Matching a required Fermi velocity across crystals of space group R-3m that contain platinum

We sought to identify which of 9 crystals of space group R-3m that contain platinum has a Fermi velocity of 2.903 ×10⁵ m/s, to within 0.200 ×10⁵ m/s, by calculating the Fermi velocity of one candidate at a time with PBE in SIESTA 5.4.2. Structural relaxation had been performed separately, using PBEsol, before the properties were calculated.

The mean atomic mass, which is already known for every candidate, is listed below.

| candidate | mean atomic mass (u) |
|---|---|
| CuPt | 129.3 |
| CdPt | 153.7 |
| AuPt | 196.0 |
| AgPt | 151.5 |
| AlCu2Pt | 87.3 |
| LaPt2Si | 139.3 |
| NiPt | 126.9 |
| MnNi2Pt | 91.9 |
| Ni2PdPt | 104.7 |

For crystals of space group R-3m that contain platinum, previous calculations indicate that those with a higher mean atomic mass mostly also have a higher Fermi velocity, and the next candidate was chosen on this basis. We began with MnNi2Pt, for which the Fermi velocity was calculated to be 2.612 ×10⁵ m/s. With the result below the target, the search moved to Ni2PdPt, whose mean atomic mass is higher at 104.7 u, and obtained 2.982 ×10⁵ m/s. As the value lies within the tolerance, this is the crystal sought, found after two runs.